We want to know at what strain along [0001] under uniaxial stress the volume per atom of Nd2O3 (P-3m1) comes to 14.322 Å³, give or take 0.008 Å³. To find out, we run PBEsol in VASP. The available settings are -2.25, -1.5, -0.75 and 0 %. Nothing in between can be computed.

Starting at 0 %, we obtain 14.436 Å³. A value that is too high has to be corrected, and because stretching a crystal usually gives it more volume, the correction means going to -0.75 %. That run gives 14.380 Å³. A straight line through the last two runs reaches the target at about -1.53 %. The nearest setting available is -1.5 %, which gives 14.325 Å³. That falls within the tolerance, so the search is finished.